### Pressure as a control parameter for the lattice parameter c of SiC (P6_3mc)

For SiC (P6_3mc), the pressure required to bring the lattice parameter c to 10.049 Å, within 0.004 Å, was established by a series of PBEsol calculations with VASP. The search is limited to the values 0, 2, 4 and 6 GPa, at which calculations can be performed.

A first run at 0 GPa gave 10.081 Å.

The value obtained so far was too high. Since pressure usually shortens the lattice parameters, the search moved to 2 GPa, which gave 10.051 Å.

Agreement within the tolerance was thereby reached after two runs, and the search was ended.